Problem: at which share of Sb replaced by Bi does the density of Sb2Te3 (R-3m) reach 7.84 g/cm³, within 0.06 g/cm³? I answer this with MACE-MPA-0+D3(BJ) calculations in MACE. I can only carry out calculations at 0, 25, 50, 75 and 100 % and at no other setting.

At 75 % I obtain 7.54 g/cm³. This is too low, and one run does not tell me which way to go, so I try 50 %. It gives 7.22 g/cm³.

I draw a straight line through the last two results. It meets the target near 98 %, so I run at 100 %, the closest setting, and get 7.85 g/cm³. This is within the tolerance, so the search ends here after three runs.